Setting the mean nearest-neighbour distance of La4Zr3O12 (R-3) through the biaxial strain in the (0001) plane

Goal: the biaxial strain in the (0001) plane at which La4Zr3O12 (R-3) has a mean nearest-neighbour distance of 2.128 Å, within 0.001 Å. Calculations with PBEsol in VASP. Runs are possible only at -1, -0.5, 0, +0.5 and +1 %.

The first setting, +1 %, gives 2.150 Å. Value too high. Because stretching a crystal usually moves its atoms apart, the search moves to 0 %. Result: 2.139 Å. The last two points, joined by a straight line, give about -1.00 %. Closest available is -1 %, giving 2.129 Å. This is within tolerance, and the search ends after three runs.